Using VASP with r2SCAN, we look for the volume per atom at which the pressure of Be (diamond) comes to 0.8 GPa, to within 0.4 GPa. At settings other than 13.196, 13.796, 14.396, 14.996, 15.596, 16.196 and 16.795 Å³, no runs can be done.

Starting at 15.596 Å³ yields -1.5 GPa. The value so far is too low. Since a smaller volume means a higher pressure, the next run moves to 13.796 Å³, which gives 4.1 GPa. Drawing a straight line through the last two points puts the target near 14.86 Å³, so 14.996 Å³ comes next and gives 0.0 GPa. Results at 13.796 Å³ and 14.996 Å³ lie on either side of the target. At 14.396 Å³, between them, the value is 1.9 GPa. No setting meets the tolerance. The neighbouring settings 14.396 Å³ and 14.996 Å³ bracket the target of 0.8 GPa, but neither result lies close enough. Closest is 14.996 Å³, at 0.0 GPa. A straight line between the two results reaches the target at about 14.74 Å³.